# The pressure that gives ZrN (rock salt) a chosen mean nearest-neighbour distance

This entry finds the pressure at which the mean nearest-neighbour distance of ZrN (rock salt) reaches 2.2643 Å, within 0.0020 Å. Calculations with MACE-MPA-0 in MACE supply each value. Runs are possible at 0, 4, 8 and 16 GPa only.

The search begins at 0 GPa, which yields 2.3048 Å. The current value is too high. It is known that pressure usually brings the atoms closer together. This points the search to 4 GPa, and the run there gives 2.2930 Å.

A straight line through the last two runs reaches the target at about 13.7 GPa. The nearest available setting is 16 GPa, and it gives 2.2633 Å. This meets the target of 2.2643 Å within the tolerance, so no further run follows.